### Searching among crystals of three elements for a crystal with a chosen elastic constant C33

Which of 11 crystals of three elements has an elastic constant C33 of 126 GPa, to within 10 GPa? The elastic constant C33 is calculated for one candidate after another with PET-OMAD-S in UPET.

Listed here is mean nearest-neighbour distance for the candidates, as found in earlier calculations.

| candidate | structure | mean nearest-neighbour distance (Å) |
|---|---|---|
| WMoSe6 | P4/mmm | 2.4379 |
| TiCdSb2 | R3m | 2.7392 |
| Cd4TeS3 | R-3m | 2.7383 |
| Cd2SeS | P3m1 | 2.5526 |
| MgSiSe3 | R-3 | 2.4906 |
| TaNbRu2 | P4/mmm | 2.6918 |
| TiSiC | I-4m2 | 1.9284 |
| Al2PN | R3m | 2.0274 |
| AlIn2P3 | P3m1 | 2.4507 |
| BaLi2Ga2 | I4/mmm | 2.7425 |
| Zr4P4C | I4/mmm | 2.4394 |

Guiding the choice is a rule from earlier results for crystals of three elements: as mean nearest-neighbour distance rises, elastic constant C33 mostly falls.

A first calculation on Cd2SeS yields 88 GPa. Too low. Next is MgSiSe3, whose mean nearest-neighbour distance of 2.4906 Å is smaller, with a result of 104 GPa. From the last two results, a straight line points to a mean nearest-neighbour distance of about 2.4054 Å. Closest to that is WMoSe6, with 2.4379 Å, which gives 175 GPa. Joining the last two results by a straight line gives a mean nearest-neighbour distance of about 2.4743 Å. AlIn2P3, with 2.4507 Å, is nearest among those left and yields 132 GPa. This crystal is the one that was looked for, and the search ends here.